The aim is to find the pressure that brings the lattice parameter a of Sn (I4_1/amd) to 5.7405 Å, within 0.0060 Å. We answer this with r2SCAN in VASP 6.6.1. The available settings are limited to 0, 1.5, 3 and 4.5 GPa.

Our starting point is 1.5 GPa, with a result of 5.8188 Å. So far the result is too high. From physics, pressure usually shortens the lattice parameters. This points to 3 GPa, and the run gives 5.7775 Å. A straight line through the last two runs reaches the target at about 4.3 GPa. The nearest available setting is 4.5 GPa, which gives 5.7402 Å. This value is within the tolerance, which ends the search.